The search looks among 8 crystals with the rock-salt structure for one with a volume per atom of 20.123 Å³, within 0.400 Å³. Each candidate is calculated in turn with SCAN+rVV10 in VASP.

The table lists the candidates with their known mean atomic mass.

| candidate | mean atomic mass (u) |
|---|---|
| FeS | 43.95 |
| NiSe | 68.83 |
| AsS | 53.49 |
| NiO | 37.35 |
| CdS | 72.23 |
| NiS | 45.38 |
| AlN | 20.49 |
| FeSe | 67.41 |

For crystals with the rock-salt structure, earlier results link a higher mean atomic mass with a larger volume per atom in most cases. The choice of the next candidate followed this rule. First, AlN is tried. It gives a volume per atom of 8.148 Å³. This is too low. A crystal with a higher mean atomic mass is next. This is CdS, with a mean atomic mass of 72.23 u. It gives 20.033 Å³. This is the crystal that was looked for. No further crystals were checked.